The biaxial strain in the (100) plane at which NbP (I4_1md) has a density of 6.684 g/cm³ (tolerance 0.009 g/cm³) is determined from a series of PBEsol calculations with GPAW 26.7.0. Calculations are available only at -2.4, -1.6, -0.8 and 0 %.

Starting at 0 %, the value obtained is 6.617 g/cm³.
It is known that stretching a crystal usually lowers its density. As the value so far is too low, the search continued with −0.8 %. The result was 6.678 g/cm³.
This meets the target within the tolerance. No further runs were made.